**Determining the share of P replaced by As that yields a target lattice parameter c in MgGeP2 (I-42d)**

The question considered here is which share of P replaced by As brings the lattice parameter c of MgGeP2 (I-42d) to 10.72 Å, to within 0.02 Å. It is answered by calculations in the unnamed plane-wave code with r2SCAN. Runs were possible at 0, 25, 50, 75 and 100 % only, and the discussion below is confined to these settings.

At 75 %, the initial calculation yields a value of 10.98 Å. As the value exceeds the target and the direction of change is not yet known, a second run is carried out at 50 %. It gives 10.86 Å. Linear estimation from the two latest runs suggests a setting of about 21 %. The nearest available choice, 25 %, is calculated next and yields 10.73 Å. The deviation from the target is within the tolerance. The search is accordingly complete after three runs.

For reference, the following table lists every run in the sequence in which it was performed.

<table>
<tr><th>share replaced (%)</th><th>c (Å)</th></tr>
<tr><td>75</td><td>10.98</td></tr>
<tr><td>50</td><td>10.86</td></tr>
<tr><td>25</td><td>10.73</td></tr>
</table>